Goal: a minimum direct gap of 2.89 eV, within 0.09 eV, among 10 crystals of space group P4mm. Method PBE, program SIESTA, one crystal per run. Input structures: relaxed with r2SCAN.

Known mean atomic mass for all candidates:

| candidate | mean atomic mass (u) |
|---|---|
| ZrHfGe2O6 | 51.1 |
| YScAl2N4 | 30.5 |
| YScGa2N4 | 41.2 |
| YScIn2N4 | 52.4 |
| ZrHfSn2O6 | 60.3 |
| NaHf2BiO6 | 68.5 |
| NaZr2BiO6 | 51.0 |
| Sr2ZrHfO6 | 54.1 |
| ZrHfPb2O6 | 78.0 |
| NaPb2BiO6 | 74.2 |

For crystals of space group P4mm, earlier results give a trend: where the mean atomic mass is higher, the minimum direct gap is mostly larger. The choice of candidates follows this.

ZrHfGe2O6 first. Result 1.85 eV. Below target, so higher mean atomic mass next: NaHf2BiO6, mean atomic mass 68.5 u, gives 2.83 eV. This crystal fits. No further candidates checked.